Setting the lattice parameter b of GaIn3As3P (Pmm2) by varying the share of As replaced by Sb

We seek the share of As replaced by Sb at which GaIn3As3P (Pmm2) has a lattice parameter b of 8.544 Å. A deviation of 0.020 Å is accepted. The lattice parameter b is calculated with PET-OMAD-S, using UPET. Runs are possible at 0, 33.3, 66.7 and 100 %, and at no other setting.

The first run, at 66.7 %, gives 8.698 Å.

This is too high. One run does not show which way to go. A second run is therefore made at 33.3 %. It gives 8.550 Å. This lies within the tolerance of the target, so the search ends.